The biaxial strain in the (001) plane at which the volume per atom of NbTl6AsSe8 (P-43m) comes to 31.5 Å³, within 0.1 Å³, is sought. Calculations were performed with PBE in VASP 6.6.1. No settings other than -3, -2, -1 and 0 % were considered in the calculations.

First, a run at -3 % is performed, giving 31.0 Å³. The next run used -1 %, which gave 31.9 Å³. This setting was chosen on the side indicated by physics, since stretching a crystal usually gives it more volume and the preceding value was too low. The last two runs, joined by a straight line, place the target at about -1.9 %. At -2 %, the nearest setting available, 31.5 Å³ is obtained. The deviation from the target is within the tolerance. The search was therefore closed.

In the table below, the runs described above are given in chronological order.

| strain (%) | volume per atom (Å³) |
|---|---|
| -3 | 31.0 |
| -1 | 31.9 |
| -2 | 31.5 |